The aim is to find the pressure that brings the lattice parameter c of TaSi5Ge6 (P-4m2) to 17.627 Å within 0.009 Å. We calculate this with GFN1-xTB in tblite 0.8.0. We compute this quantity only at 0, 2, 4 and 6 GPa.

Starting at 0 GPa, we obtain a value of 17.764 Å. The value so far is too high. Since pressure usually shortens the lattice parameters, the next run uses 2 GPa, which gives 17.687 Å. A linear estimate from the last two runs puts the target near 3.6 GPa, so we run at 4 GPa, the closest available setting, and obtain 17.628 Å. The result meets the tolerance, and no further runs are needed.